Runs with PBEsol in VASP 6.6.1 determine at which share of Zr replaced by Hf the density of ZrC (rock salt) comes to 8.2 g/cm³, within 0.3 g/cm³. The available settings are limited to 0, 25, 50, 75 and 100 %.

Starting at 100 %, the result is 13.0 g/cm³. With the value of the first run too high at the extreme setting, the search can proceed in one direction only. It continues with 75 %, giving 11.4 g/cm³.

Fitting a straight line to the last two runs puts the target near 25 %. At 25 %, the nearest available setting, the result is 8.2 g/cm³. This satisfies the target within tolerance, and the search ends.